The aim is to find the shear strain between [0001] and [1-100] at which the mean nearest-neighbour distance of GeTe (R3m) reaches 2.8138 Å, within 0.0010 Å. Calculations with AM05 in VASP 6.6.1 answer this. The available runs cover the settings 0, +0.75, +1.5 and +2.25 %. No other setting can be run.

The search begins at 0 %, which gives 2.8338 Å. The first run was made at an extreme setting. Its result was too high. This left only the settings on one side as candidates. The next choice was +1.5 %, which gave 2.8200 Å. Drawing a straight line through the last two points places the target near +2.17 %. At +2.25 %, the nearest setting, the result is 2.8142 Å. This result lies within the tolerance, so the search ends here.